For FeNiPdPt (Pmmm), the pressure is varied until the volume per atom comes to 12.75 Å³ within 0.05 Å³. Method: PET-OMat-S, program: UPET 0.3.1. No settings other than 0, 4, 8 and 16 GPa can be run.

A first run at 0 GPa gives 13.59 Å³.

Result so far: too high. It is known that pressure lowers the volume per atom. Accordingly, 8 GPa was run next and gave 12.78 Å³.

This meets the target of 12.75 Å³ within the tolerance. No further runs were made.